Goal: a maximum gap near the Fermi level of 1.443 eV, within 0.100 eV, among 14 point defects in crystals that contain scandium. Method: PBE in VASP 6.6.1, applied to one candidate after another.

For each candidate, earlier calculations provide the distance to the site's neighbours. These values are collected below.

| candidate | crystal structure | defect | mean distance to neighbours (Å) |
|---|---|---|---|
| YSc2AlN4 | C2/m | 12.5% Zr, +1% biaxial strain in the (100) plane | 2.26 |
| Sc2H3F3 | R32 | S-doped, cell of 32 atoms | 2.18 |
| ScN | zinc blende | O-doped, cell of 32 atoms | 2.14 |
| Sc2GaInO6 | R3 | Sn-doped, cell of 40 atoms | 2.13 |
| ScAlN2 | R-3m | Se-doped, cell of 28 atoms | 2.45 |
| Sc3Al2N5 | R-3m | 11.1% Hf | 2.20 |
| YSc4InN6 | C2 | S-doped, cell of 36 atoms | 2.51 |
| LuY2ScO6 | R3 | Cd-doped, cell of 40 atoms | 2.36 |
| Y3Sc2InN6 | P3m1 | 16.7% Ti | 2.23 |
| YSc2In2N5 | Cm | O-doped, cell of 30 atoms | 2.38 |
| ScInN2 | R-3m | Hf-doped, cell of 28 atoms | 2.23 |
| ScAlMgO4 | R3m | Sn-doped, +0.5% biaxial strain in the (0001) plane, cell of 28 atoms | 2.10 |
| ScAlGaN3 | P3m1 | Zr-doped, cell of 24 atoms | 2.22 |
| ScNiSb | half-Heusler | Co-doped, cell of 24 atoms | 2.63 |

The trend holds within point defects in crystals that contain scandium. Earlier results link a larger distance to the site's neighbours to a smaller maximum gap near the Fermi level in most cases. So the distance to the site's neighbours guides the choice. First candidate: Sn-doped ScAlMgO4, with a maximum gap near the Fermi level of 2.531 eV. The result is too high. YSc2AlN4 with 12.5% Zr has a larger distance to the site's neighbours, namely 2.26 Å. It comes out at 0.430 eV. Drawing a straight line through the last two results gives about 2.18 Å for the distance to the site's neighbours. Of those left, S-doped Sc2H3F3 (2.18 Å) is nearest: 1.448 eV. That crystal meets the target of 1.443 eV. The search ends after three runs.